Among 16 crystals of space group C2/c, we seek one whose density is 3.9 g/cm³ within 0.2 g/cm³, calculating candidates one by one with PBEsol in the unnamed plane-wave code.

For all candidates, the mean atomic mass is available beforehand:

```json
[
  {"candidate": "Cr2F5", "mean atomic mass (u)": 28.4},
  {"candidate": "Sn3TeSe2", "mean atomic mass (u)": 106.9},
  {"candidate": "Co4B3", "mean atomic mass (u)": 38.3},
  {"candidate": "In2AuSb2", "mean atomic mass (u)": 134.0},
  {"candidate": "Nb2O5", "mean atomic mass (u)": 38.0},
  {"candidate": "HfZn3AlGa2", "mean atomic mass (u)": 77.3},
  {"candidate": "Sr3Si2Sb4", "mean atomic mass (u)": 89.6},
  {"candidate": "Al2SiO5", "mean atomic mass (u)": 20.3},
  {"candidate": "NiPt3", "mean atomic mass (u)": 161.0},
  {"candidate": "AuSn2Sb2", "mean atomic mass (u)": 135.6},
  {"candidate": "LaNbS4", "mean atomic mass (u)": 60.0},
  {"candidate": "AsO2", "mean atomic mass (u)": 35.6},
  {"candidate": "CaMgSi2O6", "mean atomic mass (u)": 21.7},
  {"candidate": "ZrHfTiN3", "mean atomic mass (u)": 59.9},
  {"candidate": "CO2", "mean atomic mass (u)": 14.7},
  {"candidate": "CaO2", "mean atomic mass (u)": 24.0}
]
```

Among crystals of space group C2/c, a higher mean atomic mass mostly goes with a higher density, according to earlier results. The search uses this trend to pick the next candidate. For Sr3Si2Sb4, the first candidate, the result is 4.7 g/cm³. Since the result exceeds the target, the next choice is HfZn3AlGa2, whose mean atomic mass of 77.3 u is lower. It yields 7.4 g/cm³. With HfZn3AlGa2, the result moved the wrong way, a sign that the mean atomic mass does not determine everything. The search proceeds nonetheless. The next candidate, AsO2, has a lower mean atomic mass of 35.6 u, chosen because the last result was too high. Its result is 5.7 g/cm³. The value is too high, which points to a lower mean atomic mass. The next candidate, CO2 at 14.7 u, gives 3.5 g/cm³. From a linear estimate, the target should correspond to a mean atomic mass of about 18.5 u. Next is Al2SiO5, whose mean atomic mass of 20.3 u is nearest to that, giving 4.0 g/cm³. After five runs, Al2SiO5 gives 4.0 g/cm³ and meets the target.